**A crystal of required band gap, sought among crystals of four elements**

Candidates are drawn from 11 crystals of four elements, and for each in turn the band gap is calculated with PBEsol in CP2K 2026.2. The aim is a value of 0.518 eV, within 0.100 eV. The calculations start from structures relaxed beforehand with PBE. The following table gives the known mean atomic mass of every candidate.

```json
[
  {"candidate": "CoPtRu2Si4", "structure": "Pm", "mean atomic mass (u)": 71},
  {"candidate": "GeSnPbC", "structure": "Pmm2", "mean atomic mass (u)": 103},
  {"candidate": "Li3Ni2SbO6", "structure": "C2/c", "mean atomic mass (u)": 30},
  {"candidate": "LaSc2AlO6", "structure": "R32", "mean atomic mass (u)": 35},
  {"candidate": "TiSi2SnO8", "structure": "Pm", "mean atomic mass (u)": 29},
  {"candidate": "YSc2GaN4", "structure": "R3m", "mean atomic mass (u)": 38},
  {"candidate": "TiZnNiCu", "structure": "P4mm", "mean atomic mass (u)": 59},
  {"candidate": "Al5GaIn2O12", "structure": "P1", "mean atomic mass (u)": 31},
  {"candidate": "ScCr2CuS4", "structure": "P4/mmm", "mean atomic mass (u)": 43},
  {"candidate": "Ba2SrHf3O9", "structure": "P-3m1", "mean atomic mass (u)": 69},
  {"candidate": "MgZrAl2O6", "structure": "R32", "mean atomic mass (u)": 27}
]
```

For crystals of four elements, earlier calculations indicate that the band gap is mostly smaller where the mean atomic mass is higher. The selection of candidates follows this trend.

The first calculation, for TiSi2SnO8, yields 1.450 eV. The result exceeds the target. The next candidate is therefore ScCr2CuS4, whose mean atomic mass is higher at 43 u, and it yields 0.000 eV. The straight line through the two most recent results meets the target at a mean atomic mass of about 38 u. Nearest of the rest is YSc2GaN4, at 38 u, with a result of 0.471 eV. With the target of 0.518 eV met within the tolerance, the search ends here, after three runs, with this crystal.